Volume per atom of Na3Ag2 (P4/mmm) as a function of pressure

Search for the pressure that brings the volume per atom of Na3Ag2 (P4/mmm) to 24.06 Å³, within 0.20 Å³. The values are calculated with PBEsol in VASP 6.6.1. The set of possible settings is fixed. It consists of 0, 1, 2 and 4 GPa.

A first calculation at 2 GPa yields 21.87 Å³. Because pressure lowers the volume per atom and the current value is too low, the next setting to try is 1 GPa. This yields 22.79 Å³. By a linear estimate the target lies near -0.4 GPa. The nearest setting available is 0 GPa. Result: 24.02 Å³. The target was 24.06 Å³. This result is within the tolerance, so the search ends.